## Finding the biaxial strain in the (0001) plane that gives La2LuYO6 (P3m1) the band gap we want

This example shows how to search for the biaxial strain in the (0001) plane that brings the band gap of La2LuYO6 (P3m1) to 5.292 eV, within 0.008 eV. Each run is a B3LYP calculation in VASP 6.6.1. A separate method, PBEsol, was used to relax the crystal structures before these calculations were run. Only the following settings are available for the runs: -3, -2, -1 and 0 %.

A first run at 0 % returns 5.454 eV. Our first run sat at one end of the range of settings, and the value it gave was too high. The only way forward is towards the other end, so we try −2 % next and obtain 5.368 eV. If we draw a straight line through the last two results, it meets the target at roughly −3.8 %. We therefore run at −3 %, the closest available setting, and get 5.291 eV. That is close enough to the target of 5.292 eV, and we can stop.